Our task is to locate the pressure that brings the band gap of MgZnBrN (R3m) to 1.770 eV, within 0.005 eV, by means of r2SCAN+D3(BJ) calculations in VASP. Runs may be carried out at 0, 0.5, 1 and 1.5 GPa, and at no other settings.

A first calculation at 0 GPa gives a value of 1.737 eV. The first run was placed at one end of the range of settings, and its result came out too low. Only settings on one side are left to try, so the search moves to 0.5 GPa, which gives 1.769 eV. This lies within the tolerance of the target, and the search ends here after two runs.